## Screening crystals that contain cadmium for a target minimum direct gap

Among 12 crystals that contain cadmium, the aim is a minimum direct gap of 4.1 eV within 0.1 eV. Candidates are calculated one after another with HSE06@PBE in GPAW 26.7.0. With PBEsol, the crystal structures had been relaxed prior to the calculations reported here. Known values of mean atomic mass for all candidates:

| candidate | structure | mean atomic mass (u) |
|---|---|---|
| K4CdP2 | R-3m | 47 |
| Li2ZnCdP2 | R3m | 42 |
| Mg3ZnCd4Te8 | I-4m2 | 101 |
| CdCN2 | I-42d | 38 |
| RbKY2Cd2As4 | Cm | 83 |
| Cd2TeSe | Pmc2_1 | 108 |
| BeCd2Te2S | I-4m2 | 87 |
| MgCdHgSe3 | P3m1 | 96 |
| HfCdO3 | R3c | 68 |
| Ba2CdHgO4 | Pmn2_1 | 81 |
| Zn5CdTe5S | P3m1 | 92 |
| Hf2ZnCdO6 | R3 | 63 |

Earlier results for crystals that contain cadmium show that those with a higher mean atomic mass mostly have a smaller minimum direct gap. This guides the choice of candidates. For MgCdHgSe3, the first candidate, the result is 1.1 eV. The next candidate, Li2ZnCdP2, has a lower mean atomic mass (42 u), as the last result was too low. It gives 1.8 eV. Too low. Moving to a lower mean atomic mass, the next choice is CdCN2 (38 u), which yields 4.1 eV. With this crystal found, the search is complete after three runs.